## Which pressure gives Sn3Se4S2 (R3) the mean nearest-neighbour distance I want

The question here is which pressure gives Sn3Se4S2 (R3) a mean nearest-neighbour distance of 2.6271 Å, within 0.0007 Å. I calculated it with PET-MAD-S 1.6+D3(BJ) in UPET 0.3.1. I have 0, 0.5, 1, 1.5 and 2 GPa to choose from when setting up runs, and nothing in between.

First run: 0 GPa, result 2.6380 Å. The result so far is too high. Since pressure usually brings the atoms closer together, I moved to 1 GPa, which gives 2.6306 Å. The linear estimate from the last two points is about 1.47 GPa. I ran the closest available setting, 1.5 GPa, and got 2.6271 Å. That is within the tolerance, so the search ends here.